The aim was to find which of 8 crystals that contain phosphorus has a density of 4.37 g/cm³, within 0.10 g/cm³. Candidates were calculated one after another using PW91 in SIESTA 5.4.2. The following table lists the mean atomic mass, which is known for every candidate.

| candidate | structure | mean atomic mass (u) |
|---|---|---|
| Ga4As3P | Cm | 66.8 |
| Al2GaP3 | P3m1 | 36.1 |
| BPC2 | P222_1 | 16.5 |
| BaSn2P2 | I4/mmm | 87.3 |
| TaP | WC type | 106.0 |
| Sc2PCl3 | P4/mmm | 37.9 |
| Zn3P2 | Pn-3m | 51.6 |
| BaHfPCl | R3m | 95.6 |

In earlier results for crystals that contain phosphorus, crystals whose mean atomic mass is higher mostly have a higher density. We rely on this trend when selecting candidates.

BaHfPCl was calculated first and gave a density of 6.23 g/cm³. With the result above the target, we turned to Ga4As3P, whose mean atomic mass of 66.8 u is lower. It yielded 4.76 g/cm³. A straight line through the last two results puts the target at a mean atomic mass of about 59.2 u. Of the remaining candidates, Zn3P2 comes nearest, at 51.6 u, and it gave 4.54 g/cm³. A linear estimate based on the last two results points to a mean atomic mass of about 39.9 u. The next candidate was therefore Sc2PCl3, at 37.9 u, which gave 2.74 g/cm³. After four runs, no candidate met the search criterion. The values obtained, together with the selection rule, place the mean atomic mass of the sought crystal between 37.9 u and 51.6 u. No remaining untested crystal has a mean atomic mass in that range. The nearest value, 4.54 g/cm³, was obtained for Zn3P2.